### Determination of the biaxial strain in the (0001) plane at which MnFe2 (CdI2 type) attains a specified Fermi velocity

The aim is to find the biaxial strain in the (0001) plane at which MnFe2 (CdI2 type) has a Fermi velocity of 3.123 ×10⁵ m/s, to within 0.008 ×10⁵ m/s. Calculations were performed with LDA using GPAW. The search is restricted to the computed settings, namely -4.5, -3, -1.5 and 0 %.

At 0 %, the initial calculation yields 3.072 ×10⁵ m/s. A value that is too low at the outermost setting leaves only one direction open. This was the outcome of the first run, and the search continued with −1.5 %, which gave 3.126 ×10⁵ m/s. As the result falls within the tolerance, the search is complete. Between the calculated points, the value of 3.123 ×10⁵ m/s itself corresponds to approximately −1.42 %.